At which pressure does the lattice parameter c of Si3N4 (P6_3/m) reach 2.8886 Å, within 0.0020 Å? Calculations with PBEsol in the unnamed plane-wave code answer this. Runs can only be done at 0, 3, 6 and 9 GPa. Nothing in between is available.

The search begins at 3 GPa, with a result of 2.8996 Å. So far the result is too high. It is known that pressure usually shortens the lattice parameters. This points to 9 GPa as the next setting, and it gives 2.8796 Å.

Joining the last two results by a straight line gives about 6.3 GPa for the target. At 6 GPa, the nearest setting, the result is 2.8894 Å. This lies within the tolerance, and the search ends.